The goal is to find the biaxial strain in the (110) plane at which the mean nearest-neighbour distance of CsScBr2Cl (P4/mmm) comes to 2.845 Å, give or take 0.002 Å. The tool for this is rev-vdW-DF2, run in VASP 6.6.1. The calculations could be run only at 0, +0.75, +1.5 and +2.25 %.

The search begins at +2.25 %, which gives 2.880 Å. The value stands too high at this point. Because stretching a crystal usually moves its atoms apart, the right move is clear. The search goes to +0.75 %. There it finds 2.857 Å.

A straight line through the last two runs reaches the target at about -0.03 %. The nearest available setting is 0 %, which gives 2.846 Å. That does it. The run at 0 % gives 2.846 Å, and the target is reached after three runs.